### Searching among crystals that contain copper for a crystal with a set shear modulus

Among 11 crystals that contain copper, I look for one whose shear modulus is 19 GPa within 1 GPa. Each candidate gets its own PET-OMAD-S calculation in UPET 0.3.1.

From earlier calculations I already have the volume per atom for every candidate:

| candidate | structure | volume per atom (Å³) |
|---|---|---|
| Cu2Ag2TeSe | P4mm | 18.135 |
| MgCuS2 | C2/m | 17.043 |
| ZnCu4HgSi2Se8 | C2 | 21.425 |
| In2CuSn2 | I4/mmm | 22.721 |
| CuPd5As2P2 | Fmm2 | 17.390 |
| CuS | wurtzite | 16.834 |
| TiCu | R-3m | 13.775 |
| Cu4Br3Cl | P-43m | 20.927 |
| VCu3S4 | I-42m | 17.207 |
| CdCu2SnSe4 | Aem2 | 24.148 |
| ZrZnCu2 | Heusler | 14.346 |

The choice follows what earlier results show for crystals that contain copper, namely that the shear modulus tends to fall as the volume per atom rises.

The search begins with MgCuS2. Its shear modulus is 28 GPa.

That is too high, so I take a crystal with a larger volume per atom next: Cu4Br3Cl, whose volume per atom is 20.927 Å³. It gives 11 GPa.

A linear estimate from the last two results gives a volume per atom of roughly 19.099 Å³. The closest remaining candidate is Cu2Ag2TeSe (18.135 Å³), which yields 7 GPa.

With Cu2Ag2TeSe the result went the wrong way, which shows that the volume per atom is not the only factor. I carry on. Since the value is too low, we pick VCu3S4 with its smaller volume per atom (17.207 Å³) and obtain 19 GPa.

The result lies within the tolerance, so this crystal is the one sought.